At which pressure does the density of Ga2InAs3 (Imm2) come to 5.34 g/cm³, within 0.01 g/cm³? This was determined from PET-OMat-S calculations in UPET. Calculations can be carried out at 0, 0.5, 1, 1.5 and 2 GPa only.

The first run, at 0.5 GPa, gives 5.21 g/cm³. The value so far is too low. Since pressure raises the density, the next run uses 1 GPa, which gives 5.26 g/cm³.

The linear estimate based on the last two points is about 1.80 GPa. Since 2 GPa is the nearest setting that can be used, it was run next and yields 5.34 g/cm³. The result is close enough to the target of 5.34 g/cm³, and three runs were needed in total.

Each of the runs discussed above is collected in the table that follows, ordered as they were run.

| pressure (GPa) | density (g/cm³) |
|---|---|
| 0.5 | 5.21 |
| 1 | 5.26 |
| 2 | 5.34 |